**Reaching a set density in NaLiCu2Se2 (Immm) by varying the biaxial strain in the (001) plane**

I looked for the biaxial strain in the (001) plane at which the density of NaLiCu2Se2 (Immm) hits 3.449 g/cm³ (tolerance 0.007 g/cm³), using PBEsol in the unnamed code. Runs are only available at -2, -1, 0, +1 and +2 %.

A first run at +2 % gives 3.420 g/cm³.

Stretching a crystal usually lowers its density. With the current value too low, that points to 0 %, and the run there gives 3.491 g/cm³.

A straight line through the last two runs reaches the target at about +1.2 %. The nearest available setting is +1 %, which gives 3.454 g/cm³.

That is close enough, so the search stops after three runs.